For Ga3AlAs4 (Cm), the task is to find the biaxial strain in the (001) plane at which the minimum direct gap comes to 1.524 eV, give or take 0.004 eV. The runs were done with HSE06@PBE in GPAW. For the crystal structures, a relaxation with another method, PBEsol, was done first. One thing to be aware of is that the setting cannot be varied freely. Runs are possible at -1, -0.5, 0, +0.5 and +1 % and at no other values.

Starting at +1 %, the value is 1.348 eV.
Starting at an extreme setting has a useful consequence here: the value was too low, so every remaining candidate lies on the same side. The next run used +0.5 % and returned 1.432 eV.
A linear estimate from the last two runs suggests −0.05 %. I ran the nearest available setting, 0 %, and got 1.506 eV.
Moving in the same direction was correct but did not go far enough. At −1 %, further along, the value is 1.532 eV.
The last two points, joined by a straight line, hit the target at about −0.69 %. The nearest setting to that is −0.5 %, which comes out at 1.522 eV.
This is close enough to the target of 1.524 eV, and the search ends after five runs.